At which strain along [0001] under uniaxial stress does the band gap of Al3GaAsP3 (R3m) reach 1.58 eV, within 0.01 eV? Calculations with r2SCAN+D3(BJ) in VASP can answer this. Before these calculations, the structures had been relaxed with LDA. Runs were possible at a fixed set of settings only. These were -1.2, 0, +1.2 and +2.4 %.

The search begins at 0 %, with a result of 1.68 eV. The result is above the target. We need a second point to learn the direction. At +1.2 %, we get 1.62 eV. Draw a straight line through the last two points. It reaches the target near +2.0 %. At +2.4 %, the nearest option, the result is 1.55 eV. Between +1.2 % and +2.4 % there are no other settings to try. Their results fall on either side of 1.58 eV, but neither is close enough. The nearer one is +2.4 %, which gives 1.55 eV. A straight line between the two results crosses the target at about +1.9 %.